## Tuning the mean nearest-neighbour distance of SrIn2P2 (P6_3/mmc) through the strain along [0001] under uniaxial stress

Using MACE with MACE-MPA-0, we search for the strain along [0001] under uniaxial stress at which the mean nearest-neighbour distance of SrIn2P2 (P6_3/mmc) equals 2.7458 Å to within 0.0007 Å. The settings open to us are limited to -3, -1.5, 0, +1.5 and +3 %, so only these can be considered.

Our starting point is -1.5 %. There the result is 2.7422 Å. We know that stretching a crystal usually moves its atoms apart. With the current value too low, this points to +1.5 % as the next setting, and the run there gives 2.7494 Å. If we draw a straight line through the last two results, it meets the target near 0.0 %. We therefore run at 0 %, the closest available setting, and obtain 2.7455 Å. This value is close enough to the target, so the search is finished.